Our aim is to tune the pressure until the lattice parameter c of Co3Ni3Cu2 (R-3m) equals 18.88 Å within 0.04 Å, with every step computed using EAM in LAMMPS. Runs can be made at 0, 5, 10 and 20 GPa, but not at values in between or beyond these.

Starting at 0 GPa, we obtain 19.66 Å. The result up to this point is too high. It is known that pressure usually shortens the lattice parameters, so the setting has to be shifted accordingly, and with 5 GPa the calculation gives 19.42 Å. Drawing a straight line through the two latest results, we expect the target near 16.3 GPa. We therefore run at 20 GPa, the closest setting available, and obtain 18.86 Å. The result is close enough to the target value of 18.88 Å to fall within the tolerance, and the search is complete after three runs.